Using VASP 6.6.1 with PBEsol, the minimum direct gap is calculated for candidates from 16 crystals of space group P-3m1 that contain oxygen, one at a time, until one reaches 0.743 eV within 0.100 eV. The candidates and their formation energy, as obtained in earlier calculations, are tabulated below.

```json
[
  {"candidate": "K3LiCr2O8", "formation energy (eV/atom)": -2.071},
  {"candidate": "Na2ScInO4", "formation energy (eV/atom)": -2.068},
  {"candidate": "Hf2N2O", "formation energy (eV/atom)": -2.250},
  {"candidate": "ScGaCu2O4", "formation energy (eV/atom)": -1.896},
  {"candidate": "ScInAg2O4", "formation energy (eV/atom)": -1.724},
  {"candidate": "Ga3InCu4O8", "formation energy (eV/atom)": -1.315},
  {"candidate": "Ca6SeSO4", "formation energy (eV/atom)": -2.610},
  {"candidate": "GaAg2BiO4", "formation energy (eV/atom)": -0.904},
  {"candidate": "LaYO3", "formation energy (eV/atom)": -3.558},
  {"candidate": "Mg5ZnO6", "formation energy (eV/atom)": -2.585},
  {"candidate": "Sr3SO2", "formation energy (eV/atom)": -2.527},
  {"candidate": "In2O3", "formation energy (eV/atom)": -1.528},
  {"candidate": "ScGa2InO6", "formation energy (eV/atom)": -2.314},
  {"candidate": "K3Cr2CuO8", "formation energy (eV/atom)": -1.853},
  {"candidate": "ScBiO3", "formation energy (eV/atom)": -2.302},
  {"candidate": "Ca2SiO4", "formation energy (eV/atom)": -3.039}
]
```

In earlier work on crystals of space group P-3m1 that contain oxygen, those with a higher formation energy were mostly found to have a smaller minimum direct gap. Candidates are picked with this in mind. Starting with Hf2N2O gives a minimum direct gap of 2.038 eV. This is too high, so a crystal with a higher formation energy comes next: In2O3, whose formation energy is -1.528 eV/atom. It gives 0.691 eV. This meets the target of 0.743 eV to within tolerance, and the search among the crystals ends.